This search looks among 11 crystals that contain zinc for one with a bulk modulus of 150.7 GPa, within 4.0 GPa. Candidates are calculated one by one with SevenNet-l3i5 in SevenNet 0.13.0.

We start from known values of the formation energy. Earlier calculations give them for all candidates, as listed below.

```
candidate        structure  formation energy (eV/atom)
Mg2Zn3CdO6              Cm                     -1.7483
Zn2Cd2SeS3            P3m1                     -0.6670
ZnHgSeS                R3m                     -0.4373
Zn3AlGa2In3O12          Cm                     -1.7746
Zn2Ge2AsP3              C2                     -0.2061
TiZn3           Cu3Au type                     -0.2249
MgZnGeSnO6              R3                     -1.8143
MgScZnAl3O8            R3m                     -2.8431
Zn6Al3GaO12             Pm                     -1.9479
Ca3ZnO4              Pm-3m                     -2.4863
MgZn4O5                 Cm                     -1.6717
```

For crystals that contain zinc, earlier results link the formation energy and the bulk modulus. A higher formation energy mostly means a lower bulk modulus. The choice of candidates follows this rule.

1. For MgZn4O5, the first candidate, the calculated bulk modulus is 129.3 GPa.
2. This is under the target. Next is Zn6Al3GaO12, with a lower formation energy of -1.9479 eV/atom. The result is 164.4 GPa.
3. A linear estimate from the last two results gives a formation energy of about -1.8401 eV/atom. The closest remaining candidate is MgZnGeSnO6, at -1.8143 eV/atom. It gives 134.3 GPa.

The search is complete, and it found nothing. Following the search rule, the wanted crystal should have a formation energy from -1.9479 eV/atom to -1.8143 eV/atom. Not one of the untried candidates lies in this span. Over three runs, the closest value was 164.4 GPa, for Zn6Al3GaO12.